## Determination of the biaxial strain in the (0001) plane that yields a prescribed maximum zone-centre phonon frequency without LO shift in MgZnSe2 (P6_3mc)

At which biaxial strain in the (0001) plane does the maximum zone-centre phonon frequency without LO shift of MgZnSe2 (P6_3mc) come to 321.60 cm⁻¹, within 2.00 cm⁻¹? This is determined below with PET-OMat-S+D3(BJ) in UPET. The settings considered here are restricted to 0, +1.2, +2.4 and +3.6 %.

An initial run is made at +3.6 % and results in 311.08 cm⁻¹. The first calculation used the setting at one end of the range and gave a value below the target. The search was accordingly restricted to the remaining side, where +2.4 % yielded 317.92 cm⁻¹.

A linear estimate from the last two runs places the target near +1.8 %. The closest setting available is +1.2 %, and it yields 325.84 cm⁻¹. No setting was found that meets the target. The results for +1.2 % and +2.4 %, which are adjacent, enclose 321.60 cm⁻¹, yet both lie outside the tolerance. The nearest value, 317.92 cm⁻¹, is obtained with +2.4 %, and a straight line between the two results reaches the target at roughly +1.8 %.